Pb6SeS5 (C2/m): pressure for a specified lattice parameter c

Goal: a lattice parameter c of 8.305 Å for Pb6SeS5 (C2/m), within 0.020 Å, set by pressure. All runs are PET-OMAD-S calculations in UPET 0.3.1. Only the following settings are available for runs: 0, 2, 4 and 8 GPa.

A first calculation at 8 GPa yields 8.074 Å. The value is too low. Since pressure usually shortens the lattice parameters, the next run uses 4 GPa, which gives 8.214 Å. From a straight line through the last two points, the target lies near 1.4 GPa. At 2 GPa, the nearest setting, the result is 8.298 Å. With this result inside the tolerance, the search ends. It took three runs.